# Screening crystals that contain indium for a target shear modulus

The task is to find, among 13 crystals that contain indium, a crystal whose shear modulus is 34.54 GPa within 3.00 GPa. Each candidate is calculated in turn with PET-MAD-S 1.6, using UPET.

For each candidate the mean nearest-neighbour distance has been calculated before, and the values are listed in the table.

| candidate | structure | mean nearest-neighbour distance (Å) |
|---|---|---|
| GaIn4Sb5 | Cm | 2.7622 |
| Al2GaIn3As3N3 | Cm | 2.1072 |
| Al2In2Sb2AsP | Pmm2 | 2.5557 |
| CaLiIn2 | F-43m | 3.1392 |
| Ba2InSbO6 | P4/mmm | 2.1846 |
| Y2Zn8InAg | Pmmm | 2.6494 |
| YAlIn2N4 | Cm | 2.0404 |
| InAg2Au | P4/mmm | 2.9161 |
| Al3In2Sb5 | Imm2 | 2.6959 |
| Ga2InN3 | P-3m1 | 2.1595 |
| AlGaIn6P8 | P1 | 2.4611 |
| AlIn2As2N | I-4m2 | 2.3418 |
| Al2InSbAs4 | Pm | 2.5051 |

Earlier results for crystals that contain indium show that those with a larger mean nearest-neighbour distance mostly have a lower shear modulus. We use this to guide the choice.

Take Al2InSbAs4 first. Its calculated shear modulus is 15.74 GPa. To bring the value up, we move to AlIn2As2N, whose mean nearest-neighbour distance of 2.3418 Å is smaller. Its result is 36.50 GPa. The answer is AlIn2As2N, which gives 36.50 GPa. This took two runs.